Finding the shear strain between [001] and [100] that gives GeO2 (rutile) a target mean nearest-neighbour distance

At which shear strain between [001] and [100] does the mean nearest-neighbour distance of GeO2 (rutile) come to 1.8892 Å, within 0.0010 Å? Calculations with MACE-MPA-0 in MACE 0.3.16 answer this. At present, the runs are limited to 0, +1.8, +3.6 and +5.4 %.

The first run, at 0 %, gives 1.8992 Å. A first run at the edge of the range gave a value that was too high. Because settings remain on one side only, +1.8 % is tried next. It gives 1.8898 Å. With the target of 1.8892 Å met within the tolerance, the search ends.